## A target electron affinity among films that contain tellurium

Let's search 9 films that contain tellurium for one whose electron affinity comes to 3.60 eV, within 0.02 eV, calculating one candidate at a time with r2SCAN in GPAW. So we start from what earlier calculations give for the band gap of each candidate:

```
candidate          crystal structure                     film  band gap (eV)
SrSnTe2(001)                       –  13 Å, Sn at the surface            0.9
ZnCdHgTe3(11-20)                P3m1                    9.0 Å            1.6
GeSn2Te2Se(11-20)               P3m1                    6.4 Å            0.7
Cd4TeSeS2(010)                    Cm                    4.3 Å            2.6
CdTe(10-10)                 wurtzite                   15.9 Å            1.5
Zn2HgTe3(11-20)                 P3m1                    6.6 Å            1.7
Cd3TeSeS(100)                   Imm2                    4.4 Å            2.0
Ge2SnTe2Se(11-20)               P3m1                    4.2 Å            1.1
ZnCdTeSe(11-20)                  R3m                    8.6 Å            1.9
```

So for films that contain tellurium, earlier results say the band gap and the electron affinity mostly move in opposite directions. A larger band gap tends to mean a smaller electron affinity, and we pick on that basis.

We start with CdTe(10-10), whose electron affinity comes out as 3.99 eV. That is too high, so a crystal with a larger band gap comes next: Cd4TeSeS2(010), with a band gap of 2.6 eV. It gives 3.50 eV. The result lies below the target. The next candidate therefore has a smaller band gap, namely Cd3TeSeS(100) at 2.0 eV, and gives 3.61 eV. That matches 3.60 eV, so the search ends here after three runs.